Question: which biaxial strain in the (0001) plane gives TiTaAlC (P-3m1) a density of 7.82 g/cm³, to within 0.03 g/cm³? Runs with GPAW at the PBEsol level settle it. Runs are available only at -3, -1.5, 0, +1.5 and +3 %.

A first calculation at +3 % yields 7.66 g/cm³. The current value is too low. Stretching a crystal usually lowers its density, so 0 % is the next choice, and it gives 7.98 g/cm³. A linear estimate from the last two runs puts the target at about +1.5 %, so we run the closest setting, +1.5 %, and get 7.82 g/cm³. That matches 7.82 g/cm³ within tolerance, so the search stops here, after three runs.